**Searching crystals of space group I4/mmm for a crystal with a given longitudinal speed of sound**

Target: a longitudinal speed of sound of 4.102 km/s, within 0.100 km/s, among 10 crystals of space group I4/mmm. Each candidate is calculated with MACE-MPA-0+D3(BJ) in MACE, one after the other.

Each candidate's mean atomic mass is available in advance and appears in the table below.

```
candidate      mean atomic mass (u)
Ba3Sn2O7                         63
YBiSbBrO4                        70
Na4BrCl3                         35
Cs2Pb2BrCl5                      94
Sr4Sb2O                          87
Y7ScIn4N12                       54
Ba4Hf2TiSnO12                    63
Ba3Pb2O7                         78
Ge                               73
Sc2Al2InN5                       33
```

The choice of candidate follows a trend from earlier results for crystals of space group I4/mmm: where the mean atomic mass is higher, the longitudinal speed of sound is mostly lower.

For YBiSbBrO4, the first candidate, the result is 4.593 km/s.

The result lies above the target. Next is Ba3Pb2O7, whose mean atomic mass of 78 u is higher, and the calculation gives 4.451 km/s.

With the value too high, Sr4Sb2O follows, with a higher mean atomic mass of 87 u. It yields 4.132 km/s.

The result is close enough to the target, and the search stops at this crystal.